Finding a crystal with a target mean nearest-neighbour distance among crystals of three elements

Which of 11 crystals of three elements reaches a mean nearest-neighbour distance of 2.835 Å within 0.030 Å? I address this with PBEsol calculations in VASP, one candidate after another. The following table lists the mean atomic mass of all candidates, which is known beforehand.

\begin{tabular}{lrr}
\hline
candidate & structure & mean atomic mass (u) \\
\hline
CoIrSi2 & P4/mmm & 76.8 \\
LaRu3B2 & P6/mmm & 77.3 \\
CoNi2Pd3 & Amm2 & 82.6 \\
AlCoO3 & cubic perovskite & 26.8 \\
HfRu2Sn & Heusler & 124.8 \\
Ba3FeN3 & P6\_3/m & 72.8 \\
In2Ag2Au & Aea2 & 128.5 \\
Pt3Ir5Si4 & P3m1 & 138.2 \\
LiAg2Sn & Heusler & 85.3 \\
Nb2GeO6 & P-3m1 & 39.4 \\
Y3Sb2P & Immm & 90.2 \\
\hline
\end{tabular}

Among crystals of three elements, a higher mean atomic mass has mostly gone with a larger mean nearest-neighbour distance in earlier results, and I rely on this to choose among the candidates.

The first candidate is Y3Sb2P, for which I obtain 2.912 Å. Too high. A crystal with a lower mean atomic mass comes next, namely CoNi2Pd3 at 82.6 u, which gives 2.541 Å. From a linear estimate based on the last two results, I expect the target near a mean atomic mass of 88.6 u. The nearest remaining candidate is LiAg2Sn, at 85.3 u, which yields 2.835 Å. I therefore take this crystal as the one I was looking for, since its result meets the target within the tolerance. In total I made three runs.